**Elastic constant C11 across crystals that contain tellurium: finding a suitable candidate**

The task is to find which of 11 crystals that contain tellurium has an elastic constant C11 of 52.8 GPa, within 2.0 GPa. The elastic constant C11 is computed with optB88-vdW in SIESTA 5.4.2, one candidate at a time.

The volumes per atom of the candidates, known from earlier calculations, are as follows:

| candidate | volume per atom (Å³) |
|---|---|
| Sc4GeTe7 (P-3m1) | 29.93 |
| HgTe (wurtzite) | 36.58 |
| ZnBeTeSe (P3m1) | 23.17 |
| Mg5TeSe2S2 (I-4m2) | 26.85 |
| TaTe4 (P4/mcc) | 31.23 |
| CdTe (zinc blende) | 36.13 |
| CdTe (wurtzite) | 36.46 |
| Zn4TeSe3 (R3m) | 24.71 |
| HfTe2 (CdI2 type) | 31.32 |
| HgTe (P3_121) | 31.56 |
| MoTe2 (P6_3/mmc) | 26.54 |

Earlier results for crystals that contain tellurium show that those with a larger volume per atom mostly have a lower elastic constant C11. We use this to guide the choice of the next candidate. Run 1: HgTe (P3_121), giving 57.4 GPa. Too high. We move to a crystal with a larger volume per atom, namely CdTe (zinc blende) (36.13 Å³), which gives 52.3 GPa. This crystal meets the target of 52.8 GPa within the tolerance, so it is the one we were looking for, found after two runs.